The aim is to find which of 12 crystals of three elements has a volume per atom of 15.65 Å³, within 0.50 Å³. The volume per atom is calculated for one candidate at a time with PBE in VASP 6.6.1. The mean atomic mass of each candidate is already known and is listed below.

```
candidate                  mean atomic mass (u)
LiAl5B (P4/mmm)                            21.8
Na2HF (P-6m2)                              16.5
CaScC3 (cubic perovskite)                  24.2
Rb2ZrH4 (P-4m2)                            38.0
Al3GaSb4 (P3m1)                            79.7
TbIr2P (P4/mmm)                           143.6
GeSn2P2 (I-4m2)                            74.4
AlIn2As3 (Imm2)                            80.2
ErInC (P4/mmm)                             98.0
GaCuSe2 (P-4m2)                            72.8
Bi2Te2O (P-3m1)                           137.8
Mg2Zn3O (P6/mmm)                           43.5
```

Earlier results for crystals of three elements show that those with a higher mean atomic mass mostly have a larger volume per atom. This was used to guide the choice.

The first candidate is Rb2ZrH4, with a volume per atom of 21.74 Å³. Because the result is too high, Na2HF is calculated next, as its mean atomic mass of 16.5 u is lower. It gives 13.52 Å³. A straight line through the last two results puts the target at a mean atomic mass of about 22.1 u. Of the candidates left, LiAl5B comes nearest, with 21.8 u, and it gives 14.88 Å³. The value is below the target, and CaScC3, with a higher mean atomic mass of 24.2 u, is tried next. It gives 15.50 Å³. The search ends here, as this crystal fits the target. In total, four runs were made.